Using GPAW with PBE, candidates from 10 crystals that contain titanium are calculated one by one until the formation energy matches -1.271 eV/atom within 0.100 eV/atom. Earlier calculations give the mean nearest-neighbour distance of each candidate, listed in the table below.

| candidate | mean nearest-neighbour distance (Å) |
|---|---|
| MgTiSe3 (R-3) | 2.59 |
| TiTaNbSi3 (I4mm) | 2.55 |
| Ba2SrHfTi2O9 (P3m1) | 2.15 |
| ZrHfTi2S8 (P1) | 2.46 |
| Sr2TiSnO6 (Amm2) | 2.10 |
| NaTi2BiO6 (P4mm) | 1.96 |
| TiNbSi (P3m1) | 2.54 |
| TiVSi2 (R-3m) | 2.48 |
| HfTiGe2 (Pmn2_1) | 2.64 |
| NaLaTi2O6 (I-42m) | 2.08 |

In earlier results for crystals that contain titanium, crystals with a larger mean nearest-neighbour distance mostly show a higher formation energy. That is the rule used here to select candidates.

As a first candidate, MgTiSe3 gives -1.084 eV/atom. With the value above the target, TiTaNbSi3 is chosen for its smaller mean nearest-neighbour distance of 2.55 Å. It yields -0.248 eV/atom. Against the rule of thumb, TiTaNbSi3 takes the result further from the target. Clearly mean nearest-neighbour distance is not the only factor, and the search continues. With the value above the target, ZrHfTi2S8 is chosen for its smaller mean nearest-neighbour distance of 2.46 Å. It yields -1.275 eV/atom. That is within the tolerance, so this crystal is the answer, found after three runs.